Candidates from crystals of space group P2_1/c with a required formation energy

We look for a crystal among 12 crystals of space group P2_1/c whose formation energy is −2.3638 eV/atom, to within 0.0900 eV/atom. Each candidate is calculated in turn with r2SCAN, using VASP. For all candidates, the mean atomic mass is known in advance. The values are as follows.

| candidate | mean atomic mass (u) |
|---|---|
| SiS2O6 | 20.9 |
| ZnNiS4 | 42.1 |
| NaTeHO4 | 30.8 |
| GeS2O6 | 25.9 |
| RuP4 | 45.0 |
| RuSb4 | 117.6 |
| Na2Be2O3 | 16.0 |
| CuBO2 | 26.6 |
| Pt5Te4 | 165.1 |
| LiBO2 | 12.4 |
| GeTe2O6 | 47.1 |
| MgSiO3 | 20.1 |

Earlier results for crystals of space group P2_1/c show that those with a higher mean atomic mass mostly have a higher formation energy. This guides the choice of the next candidate. For RuSb4, the first crystal calculated, the result is −0.0324 eV/atom. The result lies above the target. We therefore move to a lower mean atomic mass and calculate LiBO2 (12.4 u), which yields −2.5913 eV/atom. Following a straight line through the last two results, the target should lie near a mean atomic mass of 21.8 u. The closest remaining candidate, SiS2O6 at 20.9 u, gives −1.6976 eV/atom. Since the value is too high, the next candidate is Na2Be2O3, with a lower mean atomic mass of 16.0 u. Its result is −2.3617 eV/atom. The search is complete after four runs, with this crystal as the result.